Finding the strain along [001] under uniaxial stress that gives Li2Se (antifluorite) a chosen mean nearest-neighbour distance

For Li2Se (antifluorite), which strain along [001] under uniaxial stress gives a mean nearest-neighbour distance of 2.600 Å, within 0.001 Å? We answer this with calculations in SIESTA, using PBEsol. Only the settings -1.6, -0.8, 0, +0.8 and +1.6 % are available for calculation.

We begin at +0.8 %, which gives 2.596 Å. The value so far is too low. Since stretching a crystal usually moves its atoms apart, the next setting to try is +1.6 %, which gives 2.600 Å. This is within the tolerance of the target, and the search is complete.